Sought here is a crystal among 14 crystals of three elements with a minimum direct gap of 4.0 eV, within 0.2 eV. Values come from TPSS in VASP, one candidate at a time. Relaxation of the structures had been done with PBEsol ahead of these runs.

The table below lists the mean atomic mass of each candidate, which is already known.

<table>
<tr><th>candidate</th><th>structure</th><th>mean atomic mass (u)</th></tr>
<tr><td>MgSiO3</td><td>R-3</td><td>20</td></tr>
<tr><td>MgZn3O4</td><td>P4/mmm</td><td>36</td></tr>
<tr><td>Al3InO6</td><td>R3</td><td>29</td></tr>
<tr><td>MgTiS3</td><td>R-3</td><td>34</td></tr>
<tr><td>HfSiC2</td><td>P3m1</td><td>58</td></tr>
<tr><td>CdHgS2</td><td>R3m</td><td>94</td></tr>
<tr><td>Si3Ge3N8</td><td>Pm</td><td>30</td></tr>
<tr><td>AlCuO2</td><td>P6_3/mmc</td><td>31</td></tr>
<tr><td>Ga2CdO4</td><td>spinel</td><td>45</td></tr>
<tr><td>SnTeO4</td><td>Cmmm</td><td>52</td></tr>
<tr><td>LaAlO3</td><td>Imma</td><td>43</td></tr>
<tr><td>BaSO3</td><td>P2_1/m</td><td>43</td></tr>
<tr><td>YbPbTe2</td><td>R-3m</td><td>159</td></tr>
<tr><td>BaBrF</td><td>P4/nmm</td><td>79</td></tr>
</table>

Earlier results for crystals of three elements show that those with a higher mean atomic mass mostly have a smaller minimum direct gap. This guides the choice.

A first calculation, for Si3Ge3N8, returns 3.5 eV.

That is too low, so a crystal with a lower mean atomic mass is next: MgSiO3, whose mean atomic mass is 20 u. It gives 6.3 eV.

From the last two results, a straight line points to a mean atomic mass near 28 u. Running Al3InO6, at 29 u, gives 3.9 eV.

This crystal is the one sought, matching 4.0 eV. The search ends after three runs.